Searching among crystals of four elements for a crystal with a chosen minimum direct gap

Among 11 crystals of four elements, one with a minimum direct gap of 1.1 eV within 0.2 eV is sought. The calculations use HSE06 in VASP 6.6.1, one candidate at a time. As input, the calculations used structures previously relaxed with r2SCAN.

The mean atomic mass is already known for each candidate and is listed below.

```
candidate    structure  mean atomic mass (u)
AlGa4In3P8          Pm                    56
Sc2AlIn3N6        P2/m                    45
GeAs2Te2S2          Cm                    77
Zr2HfTiO8          I-4                    45
In2CuAsSe2       I-4m2                    88
TaNb2BiO10        Amm2                    53
Sc2GaIn2N5        R-3m                    46
AlGaInAs3         P3m1                    73
Ba2TiSnS6         P4mm                    63
Sc3AlB2N6           Cm                    22
Y3Ta2Al3O14         C2                    42
```

Guiding the choice is a rule from earlier results for crystals of four elements: as mean atomic mass rises, minimum direct gap mostly falls.

1. The search begins with Y3Ta2Al3O14, which gives 5.1 eV.
2. Since the result is too high, In2CuAsSe2 is chosen next for its higher mean atomic mass of 88 u, and it gives 0.5 eV.
3. Joining the last two results by a straight line gives a mean atomic mass of about 82 u. GeAs2Te2S2, with 77 u, is nearest among those left and yields 0.6 eV.
4. Too low. Next is AlGaInAs3, whose mean atomic mass of 73 u is lower, with a result of 1.0 eV.

With this result the crystal that was looked for has been found.